The Fermi velocity is to be 10.5 ×10⁵ m/s, within 0.2 ×10⁵ m/s, for one of 8 crystals of the WC type that contain phosphorus. Candidates are calculated singly with PBEsol, using VASP. Known values of mean atomic mass for the candidates:

| candidate | mean atomic mass (u) |
|---|---|
| InP | 72.9 |
| BiP | 120.0 |
| MoP | 63.5 |
| SnP | 74.8 |
| WP | 107.4 |
| AlP | 29.0 |
| GaP | 50.3 |
| TaP | 106.0 |

In earlier results for crystals of the WC type that contain phosphorus, the mean atomic mass and Fermi velocity mostly move in opposite directions, a higher mean atomic mass going with a lower Fermi velocity. This shapes the choice. The calculation for BiP, taken first, gives 8.3 ×10⁵ m/s. Too low, so TaP is tried next, with its lower mean atomic mass of 106.0 u. Result: 3.7 ×10⁵ m/s. For TaP the value moved the wrong way, so the mean atomic mass is clearly not the only factor. The search carries on. Since the value falls short of the target, we choose a lower mean atomic mass: AlP (29.0 u), which gives 11.5 ×10⁵ m/s. Above target, so the next candidate has a higher mean atomic mass. This is GaP, at 50.3 u, giving 10.6 ×10⁵ m/s. The result agrees with the target of 10.5 ×10⁵ m/s within the tolerance, so this is the crystal sought.